Adjusting pressure to reach a target Fermi velocity in BaPbNCl (Pmm2)

This entry records a search for the pressure at which BaPbNCl (Pmm2) has a Fermi velocity of 4.3 ×10⁵ m/s, to within 0.1 ×10⁵ m/s. All runs use r2SCAN in the unnamed code. Calculations could be carried out only at the following settings: 0, 1.5, 3, 4.5 and 6 GPa.

The initial run at 6 GPa returned 4.5 ×10⁵ m/s.

Because the first run was made at the extreme setting and its result was too high, the search can proceed in one direction only. The run at 4.5 GPa followed and gave 4.3 ×10⁵ m/s.

The result agrees with the target of 4.3 ×10⁵ m/s within the tolerance, so no further runs are needed. The search took two runs.